Which of 8 crystals of space group P4/mbm has a volume per atom of 23.1 Å³, within 0.2 Å³? Candidates are calculated one at a time with PBE+U in VASP.

Known mean atomic mass for all candidates:

| candidate | mean atomic mass (u) |
|---|---|
| Rb3NiF5 | 45.57 |
| Cs3NiF5 | 61.38 |
| Eu2MgHg2 | 145.88 |
| RbK2FeF5 | 34.94 |
| KNa2NiF5 | 26.53 |
| K3NiF5 | 30.11 |
| Rb2KNiF5 | 40.41 |
| Rb2KVF7 | 35.81 |

For crystals of space group P4/mbm, the volume per atom is mostly larger where the mean atomic mass is higher, according to earlier results. The next candidate is chosen on this basis.

First, Rb2KNiF5 is calculated. Its volume per atom is 19.9 Å³. To raise the result, Cs3NiF5 is tried, with a higher mean atomic mass of 61.38 u. It gives 23.7 Å³. The last two results give a linear estimate of about 58.07 u for the mean atomic mass, so Rb3NiF5, at 45.57 u, is next. It gives 20.3 Å³. The search ended without a match. Based on the results so far and the search rule, the wanted crystal should have a mean atomic mass between 45.57 u and 61.38 u, but no untried candidate falls in that range. The closest result was that of Cs3NiF5, at 23.7 Å³.